# Matching a wanted band gap for Li2HfPbSe4 (Pmm2) by adjusting the pressure

Find the pressure for which the band gap of Li2HfPbSe4 (Pmm2) is 0.44 eV, to within 0.01 eV. The band gap comes from PBE calculations in Elk 10.4.9. Before these calculations, the structures had been relaxed with PBEsol. The available settings are 0, 1, 2 and 3 GPa. There are no runs at any other setting.

First run, at 1 GPa: 0.39 eV. That is too low, and one run does not tell us which way to go. So a second run at 3 GPa: it gives 0.17 eV. That step went the wrong way, so next is 0 GPa, on the other side. It gives 0.44 eV. That meets the target of 0.44 eV within the tolerance, which ends the search.